Finding the pressure that gives Al3GaSb4 (P-4m2) a target volume per atom

Here I determine, with LDA calculations in VASP 6.6.1, the pressure at which Al3GaSb4 (P-4m2) has a volume per atom of 26.722 Å³ within 0.200 Å³. The available settings are 0, 2, 4 and 8 GPa, and I have no runs between them.

Starting at 0 GPa, I get 28.553 Å³.

The value so far is too high. Since pressure lowers the volume per atom, I moved to 4 GPa, which gave 26.840 Å³. This result is within the tolerance, which ends the search after two runs.